Out of 9 crystals that contain palladium, we wanted the one whose net spin moment per atom is 1.113 μB, give or take 0.040 μB. Each candidate was calculated in turn with PBE, using Quantum ESPRESSO 7.5.

The table below lists the density of states near the Fermi level for each candidate, as known from earlier calculations.

| candidate | structure | DOS within 0.2 eV of the Fermi level (states/eV per atom) |
|---|---|---|
| Co2PdPt | P4/mmm | 1.2 |
| Co2Ni2PdPt3 | Pmm2 | 1.4 |
| FeCoPd2 | F-43m | 1.0 |
| CoNiPd2 | Cm | 1.2 |
| Fe2Pd3 | I4/mmm | 1.0 |
| Ni5Pd3 | I4/mmm | 1.7 |
| MnCoNi3Pd3 | Pmm2 | 1.1 |
| Fe3Pd | Cu3Au type | 1.1 |
| MnFeNiPd | Pmmm | 1.0 |

The choice is guided by earlier results for crystals that contain palladium: in those, a higher density of states near the Fermi level mostly came with a smaller net spin moment per atom.

I started with CoNiPd2, which gives 0.836 μB. The value is too low. Going to a lower density of states near the Fermi level leads to MnCoNi3Pd3 at 1.1 states/eV per atom, which gives 1.110 μB. This crystal is the answer, since its result is within the tolerance of the target.